For GeO2 (rutile), the volume per atom depends on the biaxial strain in the (001) plane. We look for the setting that gives 9.38 Å³, within 0.04 Å³, using PBE in VASP 6.6.1. Not every setting can be computed. The runs are limited to -3, -1.5, 0, +1.5 and +3 %.

We start at 0 %. The result is 9.75 Å³. Here the result is too high. Since stretching a crystal usually gives it more volume, we can tell where to look rather than guess. The next run uses -1.5 %, and it yields 9.56 Å³.

From the last two points, a straight line predicts the target at roughly -2.9 %. At -3 %, the nearest available setting, we get 9.37 Å³. The result lies within the tolerance, so no further runs are needed.

The runs described so far are gathered below. Each row is one run, listed in the order in which it was made.

| strain (%) | volume per atom (Å³) |
|---|---|
| 0 | 9.75 |
| -1.5 | 9.56 |
| -3 | 9.37 |